Task for CrFeNi2 (Pmmm): tune the biaxial strain in the (001) plane until the volume per atom hits 11.54 Å³, within 0.02 Å³. All runs use MEAM in LAMMPS. We can run the calculations only at -1.6, -0.8, 0, +0.8 and +1.6 %.

At −1.6 % the calculation returns 11.27 Å³. So far the value is too low, and stretching a crystal usually gives it more volume. This points to 0 % as the next setting. It gives 11.44 Å³. From the last two runs a straight line gives roughly +0.94 %. We take +0.8 % as the nearest setting. Result: 11.54 Å³. The value is close enough to 11.54 Å³, so the search closes after three runs.

All runs so far appear here in order:

<table>
<tr><th>strain (%)</th><th>volume per atom (Å³)</th></tr>
<tr><td>−1.6</td><td>11.27</td></tr>
<tr><td>0</td><td>11.44</td></tr>
<tr><td>0.8</td><td>11.54</td></tr>
</table>